This entry identifies which of 13 crystals of 5 elements has a minimum direct gap of 5.797 eV, within 0.200 eV. It calculates the minimum direct gap for one candidate at a time with HSE06 in VASP 6.6.1. The crystal structures come from an earlier relaxation with a different method, r2SCAN.

Below, the table shows the mean atomic mass of each candidate, available beforehand.

| candidate | structure | mean atomic mass (u) |
|---|---|---|
| CuAgHgSnS4 | I-4 | 77 |
| Mg4Hg2Te4SeS | C2 | 93 |
| CsRbAgAsCl6 | F-43m | 61 |
| KBaTiNbO6 | F-43m | 41 |
| ZnCuAgSiS4 | I-4 | 49 |
| HfCuAgHgS4 | I-4 | 85 |
| YTaSiGeO8 | I-4m2 | 42 |
| ScAl2CNO | R-3m | 23 |
| HfAl4Si2GeO14 | Cm | 29 |
| Al2Ga2SbAs2P | Aem2 | 62 |
| Rb2ZnSeSO6 | R-3m | 40 |
| VPb2Se2ClO8 | P2_1 | 56 |
| KBe2BO3F2 | R32 | 17 |

The search relies on a trend from earlier results for crystals of 5 elements: where the mean atomic mass is higher, the minimum direct gap is mostly smaller.

1. Starting with Al2Ga2SbAs2P, the search obtains 1.561 eV.
2. Too low. A candidate with a lower mean atomic mass follows, namely KBe2BO3F2 at 17 u, and yields 8.201 eV.
3. By a linear estimate, the target corresponds to a mean atomic mass of about 33 u. Of the candidates left, HfAl4Si2GeO14 with 29 u comes closest and returns 5.894 eV.

The search ends here, after three runs, with this crystal as the answer.